### Adjusting strain along [11-20] under uniaxial stress in MgZnCd2S4 (P3m1) until the minimum direct gap matches the target

Target for MgZnCd2S4 (P3m1): a minimum direct gap of 2.511 eV, within 0.006 eV. I change the strain along [11-20] under uniaxial stress and calculate each setting with HSE06@PBE in GPAW. The structures are not relaxed at this level. I took them from a PBEsol relaxation done beforehand. I can only run the calculations at -3.6, -2.4, -1.2 and 0 %.

Starting at -1.2 %, I get 2.600 eV. The value is above the target. To find out which way to move, I ran 0 %, which gives 2.636 eV. The last two runs, joined by a straight line, point to about -4.2 %. The closest I can take is -3.6 %, which gives 2.509 eV. Close enough to 2.511 eV. Search done.